**Which share of P replaced by As gives Zn3Sn2PbP6 (P-4m2) the lattice parameter a we want**

At what share of P replaced by As does the lattice parameter a of Zn3Sn2PbP6 (P-4m2) come to 4.0943 Å (within 0.0070 Å)? To find out, we ran PET-MAD-S 1.6 calculations in UPET 0.3.1. Only a fixed set of settings is available for runs, namely 0, 33.3, 50, 83.3 and 100 %.

At 100 %, the first calculation gives 4.1916 Å.

With the first run at one end of the range and its value too high, the remaining choices all lie on one side. Running 50 % gives 4.1159 Å.

Drawing a straight line through the last two results puts the target near 36 %. We run the closest setting, 33.3 %, and get 4.0896 Å.

This falls inside the tolerance, so the search is finished.

All runs mentioned so far are listed below in the order they were carried out.

| share replaced (%) | a (Å) |
|---|---|
| 100 | 4.1916 |
| 50 | 4.1159 |
| 33.3 | 4.0896 |